This entry looks for a mean nearest-neighbour distance of 1.9430 Å, to within 0.0100 Å, among 14 crystals that contain scandium, calculating one candidate at a time with MACE-MPA-0+D3(BJ) in MACE. Known mean atomic mass for all candidates:

```
candidate      structure  mean atomic mass (u)
ScTaPb2O6           Pmm2                 73.63
Sc2ZnO4           spinel                 31.33
ScGa3O6              R32                 35.01
LuScTa2O8             P2                 59.15
LuSc2N3             Immm                 51.15
Sc3GaO6               R3                 30.06
Sc2AlGaO6             R3                 28.26
ScTaSi2O8          I-4m2                 34.17
La2Y2Sc3AlO12        P-4                 40.47
ScInO3              C2/m                 41.55
Sc3Al4GaN8            Cm                 26.54
MgScHfIn5O12          C2                 50.69
ScTaO4              C2/c                 48.32
SrSc2B2O7            R32                 25.93
```

Previous data on crystals that contain scandium link a higher mean atomic mass to a larger mean nearest-neighbour distance in most cases, and that steers which candidate comes next.

Sc3GaO6 is calculated first and gives 2.0151 Å. The result lies above the target, so the search moves to a lower mean atomic mass. SrSc2B2O7, at 25.93 u, gives 1.6049 Å. A linear estimate from the last two results places the target near a mean atomic mass of 29.33 u. The closest remaining candidate is Sc2AlGaO6 (28.26 u), which gives 1.9478 Å. This is the crystal we were looking for, so the search stops here.